## Picking out one of the crystals of two elements by its mean nearest-neighbour distance

The task is to pick, from 13 crystals of two elements, one with a mean nearest-neighbour distance of 2.7896 Å, allowing 0.0400 Å either way. The mean nearest-neighbour distance of each candidate is calculated with MS2 in GPAW, one at a time.

The mean atomic mass is already known for every candidate and is listed in the table below.

| candidate | mean atomic mass (u) |
|---|---|
| LiCl (wurtzite) | 21.20 |
| CdO (rock salt) | 64.20 |
| ZrRu (CsCl type) | 96.15 |
| Si7C (P-43m) | 26.08 |
| LiMg (CsCl type) | 15.62 |
| MnPd (CsCl type) | 80.68 |
| MgH2 (fluorite) | 8.77 |
| NbGe (zinc blende) | 82.77 |
| AlN (rock salt) | 20.49 |
| Mg2Pb (antifluorite) | 85.27 |
| YSb (rock salt) | 105.33 |
| ZnAg (CsCl type) | 86.62 |
| W2Si (P-31m) | 131.92 |

To choose among the candidates, we relied on a trend seen in earlier results for crystals of two elements: a higher mean atomic mass mostly goes with a larger mean nearest-neighbour distance. The calculation for MgH2, the first candidate, gives 2.0416 Å. That lies below the target, so we move to ZnAg, which has a higher mean atomic mass of 86.62 u. The calculation gives 2.6983 Å. A linear estimate from the last two results points to a mean atomic mass of roughly 97.44 u. Among the crystals not yet calculated, ZrRu is nearest at 96.15 u, and we obtain 2.8126 Å. This crystal fulfils the target of 2.7896 Å. It is the one we were looking for, found after three runs.